To find the biaxial strain in the (0001) plane at which the in-plane stress of BaHfAl6Ni4 (P6/mmm) comes to 2.1 GPa (within 0.5 GPa), I did a series of PBEsol calculations with VASP 6.6.1. For the setting itself, the options are limited to -2.4, -1.2, +1.2 and +2.4 %.

The first run, at −2.4 %, gave −5.5 GPa.

With the current value too low, and given that more stretching needs more tensile stress, the sensible next step was −1.2 %. It produced −2.6 GPa.

A straight line through the last two runs reaches the target at about +0.7 %. The nearest setting available is +1.2 %, which gave 2.2 GPa.

With 2.2 GPa at +1.2 %, the target of 2.1 GPa is reached, in three runs altogether.